**Finding the pressure that gives AlP (zinc blende) a target band gap**

At which pressure does the band gap of AlP (zinc blende) reach 1.791 eV, within 0.006 eV? Calculations with r2SCAN+D3(BJ) in the unnamed code answer this. The available settings are 0, 1.5, 3 and 6 GPa, and no other values can be run.

A first run is made at 0 GPa, and it gives 1.901 eV. Next comes 3 GPa, which gives 1.843 eV. It is chosen because the first run, made at the extreme setting, gave a value that was too high, so only settings on the opposite side are left to try. A straight line through the last two runs reaches the target at about 5.7 GPa. The nearest available setting is 6 GPa, which gives 1.788 eV. The result at 6 GPa, 1.788 eV, lies close enough to 1.791 eV. The search ends here.

For reference, all runs from this solution are collected here in the order they were carried out.

| pressure (GPa) | band gap (eV) |
|---|---|
| 0 | 1.901 |
| 3 | 1.843 |
| 6 | 1.788 |